# Finding the strain along [0001] under uniaxial stress at which Ga3AlN4 (P3m1) reaches a target minimum direct gap

At what strain along [0001] under uniaxial stress does Ga3AlN4 (P3m1) reach a minimum direct gap of 2.42 eV, within 0.01 eV? Calculations with PBEsol in VASP 6.6.1 can answer that, as follows. Of all the settings one might want, only -1.6, -0.8, 0, +0.8 and +1.6 % can actually be computed.

Starting at +1.6 %, the calculation gives 2.16 eV. The first run used a setting at one end of the range, and its value came out too low. That leaves only the settings on one side, so the next run uses 0 %. It gives 2.31 eV.

From a straight line through the two most recent results, the target should be at about -1.17 %. The run at -0.8 %, as close as possible to that, gives 2.37 eV. Drawing a straight line through the last two points puts the target near -1.47 %. I used -1.6 %, the closest available setting, and got 2.42 eV. This result is close enough to 2.42 eV, and the search ends after four runs.